At which biaxial strain in the (001) plane does the density of MgO2 (Pa-3) reach 3.39 g/cm³, within 0.01 g/cm³? We answer this with calculations using HSE06 in the unnamed code. Settings in between cannot be run. The allowed settings are -4.5, -3, -1.5 and 0 %.

We begin with 0 %. This gives 3.31 g/cm³.

So far the result is too low. Since stretching a crystal usually lowers its density, we move to -1.5 %. The result is 3.38 g/cm³. This result matches 3.39 g/cm³ within the tolerance. So the search is complete.